# Selecting a crystal by transverse speed of sound among crystals of four elements

This search looks among 12 crystals of four elements for a transverse speed of sound of 2.0 km/s, within 0.1 km/s, calculating one candidate at a time with r2SCAN in the unnamed plane-wave code. The mean atomic mass of each candidate is already known and is listed below.

| candidate | structure | mean atomic mass (u) |
|---|---|---|
| La2MnNiO6 | R-3 | 48.7 |
| Li2Ag2SO | Immm | 46.3 |
| ZnCd2Co6Si3 | Cmmm | 60.7 |
| SiGe2SnO8 | Pm | 35.0 |
| ZnCd3Te2Se2 | Cmm2 | 102.0 |
| NbVCS | R3m | 47.0 |
| KLaSn2O6 | Fm-3m | 51.1 |
| CdHgTeSe | P3m1 | 129.9 |
| CuIrWMo | Pmm2 | 133.9 |
| Al2Ga3InN6 | P31m | 38.5 |
| SrNb2PbO6 | Fm-3m | 57.7 |
| Zn3CdTe2Se2 | Fmm2 | 90.2 |

Guiding the choice here is a trend from earlier results for crystals of four elements, in which a higher mean atomic mass mostly comes with a lower transverse speed of sound. Starting with Al2Ga3InN6, the transverse speed of sound comes out as 4.4 km/s. Too high. Next comes ZnCd3Te2Se2, whose mean atomic mass is higher at 102.0 u, and it gives 1.7 km/s. A straight line through the last two results puts the target at a mean atomic mass of about 94.9 u. Of those left, Zn3CdTe2Se2 comes nearest (90.2 u), and it gives 2.0 km/s. Here the result falls within the tolerance, identifying this crystal as the one looked for.